This section shows how to search a set of 11 single layers for an effective hole mass of 0.24 mₑ, within 0.02 mₑ. The effective hole mass of each candidate is calculated in turn with PBE in GPAW. It should be mentioned that the crystal structures were taken from an earlier relaxation with PBEsol. Before we begin, it is helpful to see the minimum direct gap of each candidate. The values in the table come from earlier calculations.

\begin{tabular}{lr}
\hline
candidate & minimum direct gap (eV) \\
\hline
As2S3 & 2.2 \\
Sc2Bi2Te5Se & 1.1 \\
PtSnS4 & 1.8 \\
Ti2Se3S & 0.4 \\
In2Bi2Te5Se & 0.6 \\
LiBiCl4 & 3.2 \\
Mo3Se2S4 & 1.7 \\
Ge5SnSe3S3 & 1.1 \\
GaIn2Sb3Se9 & 1.0 \\
As2Te3 & 1.0 \\
ScSbSe3 & 1.5 \\
\hline
\end{tabular}

Among single layers, a larger minimum direct gap has mostly gone together with a larger effective hole mass in earlier results. This helps us decide which candidate to try next.

For the first run we choose Sc2Bi2Te5Se, and obtain 0.29 mₑ.

Since the value is too high, the next candidate should have a smaller minimum direct gap. We take GaIn2Sb3Se9 (1.0 eV) and find 0.39 mₑ.

Contrary to the rule of thumb, GaIn2Sb3Se9 moves the result away from the target. We should keep in mind that other factors besides the minimum direct gap play a part. We are above the target, so we look for a smaller minimum direct gap. The choice falls on In2Bi2Te5Se, with 0.6 eV, which gives 0.24 mₑ.

The value of 0.24 mₑ for In2Bi2Te5Se lies within the tolerance, so no further candidates need to be calculated. The search took three runs.